**Which of the crystals of space group C2/c has the wanted formation energy**

The goal is a formation energy of -1.656 eV/atom, with a tolerance of 0.100 eV/atom, among 12 crystals of space group C2/c. We work through them one by one with PBE+D3(BJ) calculations in VASP.

So before starting, here is the mean nearest-neighbour distance of each candidate, as found in earlier calculations.

```
candidate  mean nearest-neighbour distance (Å)
MgSiO3                                  1.7036
TaPtSe4                                 2.5113
Sb2Te3                                  2.9670
PtSnSe4                                 2.5528
BiAsN2F2                                1.8339
TiCl4                                   2.2554
TiBr4                                   2.4190
Hg2IO                                   2.3923
HgPSe3                                  2.2894
TiIrBr6                                 2.5022
ZrTaSe4                                 2.6151
Nb2O5                                   1.8630
```

For crystals of space group C2/c, the mean nearest-neighbour distance and the formation energy have mostly risen together in earlier results: a larger mean nearest-neighbour distance, a higher formation energy. That tells us where to look next. The first candidate is HgPSe3, which gives -0.110 eV/atom. The result is above the target, so we pick a crystal with a smaller mean nearest-neighbour distance, namely MgSiO3 at 1.7036 Å, and get -2.899 eV/atom. A straight line through the last two results puts the target at a mean nearest-neighbour distance of about 1.9647 Å. Of the crystals left, Nb2O5 comes nearest with 1.8630 Å, and it gives -2.693 eV/atom. We're under the target, so the next candidate should have a larger mean nearest-neighbour distance. TiCl4 has 2.2554 Å, and it comes out at -1.654 eV/atom. That meets the target of -1.656 eV/atom within the tolerance, so this crystal is the answer. The search took four runs.